Which of the crystals that contain copper has the formation energy we want

Which of these 10 crystals that contain copper has a formation energy of -0.79 eV/atom, within 0.03 eV/atom? We find out by calculating formation energy for one candidate after another with PBE in VASP 6.6.1.

The table below gives the mean atomic mass for all candidates, known in advance.

```
candidate,structure,mean atomic mass (u)
Al2CuIr,Cmme,77
CuIr,P4/nmm,128
MnCuP,P4/nmm,50
CdCu3Ge4O8,Pm,45
Cu3AsS4,Pmn2_1,49
Ni3Cu5Pt2,C2/m,88
Ni4CuPdSn2,R-3m,80
Sr3Cd4Co3Cu5,P6_3mc,80
AlCo4CuSe8,F-43m,68
ZnCuO2,Cm,40
```

In crystals that contain copper, the trend from earlier results is that the formation energy is mostly higher where the mean atomic mass is higher. We'll let that guide the choice.

Our first calculation is for AlCo4CuSe8, and it gives -0.38 eV/atom.

Too high. Next is ZnCuO2, whose mean atomic mass is lower at 40 u, and it gives -0.89 eV/atom.

A straight line through the last two results puts the target at a mean atomic mass of about 45 u. The closest remaining candidate is CdCu3Ge4O8, at 45 u, and it gives -0.79 eV/atom.

This crystal fits, and the search ends after three runs.